## Films with (100) faces screened by work function

Which of 12 films with (100) faces has a work function of 4.46 eV, within 0.03 eV? We calculate the work function with PBEsol in VASP, one candidate at a time.

The table below lists the mean nearest-neighbour distance for every candidate, taken from earlier calculations.

```
candidate       crystal structure                   film  mean nearest-neighbour distance (Å)
NdRh2Si2(100)              I4/mmm                  6.1 Å                               2.4985
InCo2Sb(100)                 C2/m                 18.1 Å                               2.5103
MgCu2O3(100)                 Pmmn                  6.0 Å                               1.8791
TiGaSb(100)                  Fdd2                  3.9 Å                               2.6071
NiPd(100)                    C2/m                  4.3 Å                               2.4840
CoPd(100)                    Pmmn                  6.6 Å                               2.4265
NbAl3(100)                 I4/mmm                  7.7 Å                               2.6845
MoO2(100)                  rutile                  9.2 Å                               1.9157
V2Mo3Si10(100)                  –  8 Å, V at the surface                               2.5394
CoPtSiGe(100)                P2_1                  4.8 Å                               2.3610
MgSc2Ga2(100)              P4/mbm                 10.8 Å                               2.7242
Ti3Nb(100)                 I4/mmm                  7.8 Å                               2.6827
```

Earlier results give us a rule of thumb for films with (100) faces. When the mean nearest-neighbour distance is larger, the work function is mostly smaller. This guides which candidate we try.

We start with NiPd(100). The result is 5.21 eV. That is too high. So next we pick a crystal with a larger mean nearest-neighbour distance: MgSc2Ga2(100), at 2.7242 Å. It gives 3.61 eV. A straight line through the last two results puts the target at a mean nearest-neighbour distance of about 2.5966 Å. Of the crystals left, TiGaSb(100) comes nearest, at 2.6071 Å. It gives 4.48 eV. This is the crystal we were looking for.